Target for Cs2AgBiF6 (Fm-3m): a band gap of 2.522 eV, within 0.010 eV. I change the share of Cs replaced by Rb and calculate each setting with BLYP in VASP. I used structures relaxed beforehand with r2SCAN. Runs are possible at 0, 25, 50, 75 and 100 % and at no other setting.

The first run, at 50 %, gives 2.571 eV.
That is too high, and one run does not tell me which way to go, so I made a second run at 75 %. It gives 2.520 eV.
Good enough: the result is within tolerance, and I made two runs in total.
Exactly 2.522 eV would come at about 74.0 %, interpolating between runs.